**Adjustment of biaxial strain in the (0001) plane to obtain a prescribed density for TiVWC2 (R3m)**

The biaxial strain in the (0001) plane at which the density of TiVWC2 (R3m) equals 9.007 g/cm³ within 0.020 g/cm³ is sought. Calculations are carried out with r2SCAN in VASP 6.6.1. Runs are possible at the following settings only: 0, +1.2, +2.4 and +3.6 %.

The initial setting is +3.6 %, for which the calculation gives 8.716 g/cm³. Because stretching a crystal usually lowers its density and the current value is too low, +1.2 % is chosen for the next run. It yields 9.002 g/cm³. This is within the tolerance around the target of 9.007 g/cm³, and the search is ended after two runs.